### Matching a target minimum direct gap within crystals of three elements

The task is to find, among 11 crystals of three elements, one with a minimum direct gap of 1.41 eV, to within 0.10 eV. Each candidate needs its own PBE calculation in VASP. The structures come from an earlier relaxation with PBEsol, not with the method used here.

Here is the known mean atomic mass of each candidate.

| candidate | structure | mean atomic mass (u) |
|---|---|---|
| Na2HCl | R-3m | 21 |
| LiGaO2 | R-3m | 27 |
| Sc2Si2O7 | C2/m | 23 |
| MgAg6Cl8 | Fm-3m | 64 |
| TlBiS2 | R-3m | 119 |
| Si3GeO8 | Cmmm | 24 |
| W3TeO12 | Pmm2 | 54 |
| Hf2N2O | C2/m | 80 |
| ScGaO3 | R32 | 33 |
| Mg5Zn2O7 | C2/m | 26 |
| RbLiF2 | C2/c | 33 |

Earlier results for crystals of three elements show that a higher mean atomic mass mostly goes with a smaller minimum direct gap. We use this to choose the next candidate.

First you compute Mg5Zn2O7 and get 3.42 eV.

Since the value exceeds the target, MgAg6Cl8 comes next, with a higher mean atomic mass of 64 u. It gives 1.16 eV.

A straight line through the last two results puts the target at a mean atomic mass of about 60 u. Of the candidates left, W3TeO12 comes nearest with 54 u, and it gives 1.38 eV.

That matches the target of 1.41 eV, and the search ends after three runs.